## Searching crystals that contain chlorine for a target band gap

A band gap of 5.339 eV is wanted, within 0.100 eV. The candidates are 9 crystals that contain chlorine. Each is calculated in turn, with PBE in SIESTA 5.4.2. A separate method, r2SCAN, was used earlier to relax the structures. The table below gives the known mean atomic mass of every candidate.

```
candidate,structure,mean atomic mass (u)
NaCl,rock salt,29.22
Cs2SnCl6,Fm-3m,66.36
CsGeCl3,R3m,62.38
AgCl,rock salt,71.66
Cs2GeCl6,Fm-3m,61.24
Cs2PbCl6,Fm-3m,76.19
Cs2HfCl6,Fm-3m,73.00
Ba2PCl,R-3m,85.27
Cs2WCl6,Fm-3m,73.60
```

Earlier results for crystals that contain chlorine show that those with a higher mean atomic mass mostly have a smaller band gap. This is used to guide the choice. The first candidate is Ba2PCl. Its band gap comes out as 1.475 eV. The result is too low. A lower mean atomic mass is therefore sought. Cs2GeCl6 is chosen (61.24 u), and it gives 2.249 eV. Too low a value is found. Next comes NaCl, whose mean atomic mass is lower, at 29.22 u. The result is 5.313 eV. The crystal sought has therefore been found.